**Finding a crystal with a given maximum atomic spin moment among crystals that contain iron**

Which of 13 crystals that contain iron has a maximum atomic spin moment of 4.152 μB, within 0.100 μB? To answer this, the maximum atomic spin moment was calculated for one candidate at a time with revPBE in GPAW 26.7.0.

For reference, the table below lists the volume per atom of all candidates, taken from earlier calculations.

```
candidate   structure  volume per atom (Å³)
Fe3Pt      Cu3Au type                13.411
VFe         CsCl type                12.313
CdFeCo2       Heusler                13.558
AlFeCo2       Heusler                11.854
FeAuSe2           R3m                24.992
MgFeCo2       Heusler                12.648
GaFe3      Cu3Au type                12.598
FePt3      Cu3Au type                15.165
AlFe        CsCl type                12.174
InFeCo2       Heusler                13.630
Rb2KFeF6        Fm-3m                19.378
AlFe2Mo       Heusler                12.718
FeCo        CsCl type                11.830
```

For crystals that contain iron, earlier results indicate that the maximum atomic spin moment is mostly larger where the volume per atom is larger. This relation was used to choose candidates.

1. For Fe3Pt, the first candidate, the result is 2.781 μB.
2. Below target. Next is Rb2KFeF6, chosen for its larger volume per atom (19.378 Å³), with the result 4.152 μB.

This crystal is therefore the one sought, and the search ends here.